The aim is to find the thickness of a film with (001) faces at which the surface energy of TiSi2 (Cmcm) reaches 1.766 J/m², to within 0.002 J/m². Calculations with PBE in SIESTA are used for this. No settings other than 3.6, 5.3, 7.1 and 8.9 Å are available for calculation.

The first run, at 7.1 Å, gives 1.672 J/m². The result falls short of the target. To find the direction, a second run is made at 8.9 Å, which gives 1.648 J/m². The last step increased the distance from the target. A run at 5.3 Å, on the other side, gives 1.760 J/m². Not yet far enough, so the search continues to 3.6 Å, which gives 1.766 J/m². This is within the tolerance, so the search ends.